# Finding the biaxial strain in the (001) plane that gives Ag5I2Cl3 (Immm) the wanted minimum direct gap

The goal is a minimum direct gap of 0.93 eV for Ag5I2Cl3 (Immm), with a tolerance of 0.01 eV, and the setting we vary is the biaxial strain in the (001) plane. Each run is a PBE calculation in SIESTA. We took the structures as relaxed with PBEsol and then ran the calculations on them. The set of possible runs is limited to 0, +1, +2 and +3 %.

Starting at 0 %, the result is 1.06 eV. So the opening run was at the edge of the range, and it gave too high a value. There is no room to go further out, which means every remaining candidate is on one side. We take +2 % next and get 0.97 eV. If we draw a straight line through the last two runs, it reaches the target at about +2.9 %. The nearest setting we can use is +3 %, and that gives 0.92 eV. This result is within the tolerance, which ends the search.